### Biaxial strain in the (100) plane and the volume per atom of Ti5Co11 (P4mm)

At which biaxial strain in the (100) plane does the volume per atom of Ti5Co11 (P4mm) reach 11.43 Å³, within 0.01 Å³? Calculations with PBEsol in VASP answer this. Only the settings -0.8, 0, +0.8 and +1.6 % are available for runs.

We start at +1.6 %. The result is 11.64 Å³. The value so far is too high. It is known that stretching a crystal usually gives it more volume. The next run therefore used 0 % and gave 11.50 Å³. A straight line through the last two runs reaches the target at about −0.80 %. The nearest available setting is −0.8 %. It gives 11.43 Å³. The run at −0.8 % gives 11.43 Å³, close enough to 11.43 Å³. In total, three runs were needed.